Among 12 crystals that contain sulfur, the aim is to find a crystal with a formation energy of -0.6161 eV/atom, within 0.0300 eV/atom. The calculations use LDA in GPAW 26.7.0 and treat one candidate at a time.

The candidates are listed below together with their known mean atomic masses.

| candidate | structure | mean atomic mass (u) |
|---|---|---|
| K2PtS2 | Immm | 67 |
| ZnHgS2 | R-3m | 83 |
| GeS2 | Pa-3 | 46 |
| Ga4SeS3 | P3m1 | 57 |
| Na2SrGeS4 | I-42m | 42 |
| AlCdPS | R3m | 51 |
| MgCd2SeS2 | P3m1 | 65 |
| AlCuS2 | I-42d | 39 |
| Na5LiS6 | Amm2 | 26 |
| Zn6Te2SeS3 | P3m1 | 69 |
| PdPtS2 | I4_122 | 91 |
| BeHgS2 | P3m1 | 68 |

For crystals that contain sulfur, earlier results indicate that the mean atomic mass and the formation energy tend to rise together: a higher mean atomic mass mostly means a higher formation energy. The choice of candidates follows this.

For the first candidate, MgCd2SeS2, the calculated formation energy is -0.8944 eV/atom. This is below the target, and ZnHgS2 is chosen next for its higher mean atomic mass of 83 u. It yields -0.3798 eV/atom. The last two results, joined by a straight line, point to a mean atomic mass of about 75 u. Running Zn6Te2SeS3 (69 u), the nearest remaining, gives -0.6341 eV/atom. With this, the search has found the crystal it was looking for after three runs.